# Tuning the band gap of KMgF3 (cubic perovskite) through the pressure

Question: at which pressure does the band gap of KMgF3 (cubic perovskite) reach 7.69 eV, within 0.05 eV? Calculations with PBEsol+D3(BJ) in GPAW 26.7.0 answer it. We can run at 0, 3, 6 and 9 GPa only.

A first run at 0 GPa yields 7.31 eV. The opening run took the outermost setting and fell short of the target. This leaves a single direction open. Moving to 3 GPa gives 7.58 eV.

The step helped but was too small, so 6 GPa is tried next and gives 7.82 eV. The search ends without a match. Of 3 GPa and 6 GPa, whose results enclose the target 7.69 eV, 3 GPa is closer with 7.58 eV, but still outside tolerance. A linear estimate places the target at about 4.4 GPa.